The goal is a volume per atom of 13.36 Å³ for W2MoSi6 (C222), within 0.01 Å³. We vary the strain along [100] under uniaxial stress and calculate with PBEsol in VASP. Calculations are available only at -1.5, -0.75, 0, +0.75 and +1.5 %.

Run one uses -0.75 % and gives 13.24 Å³. The current result is too low. It is known that stretching a crystal usually gives it more volume. The search therefore moves to +0.75 %, which gives 13.36 Å³. The result lies within the tolerance. The search ends after two runs.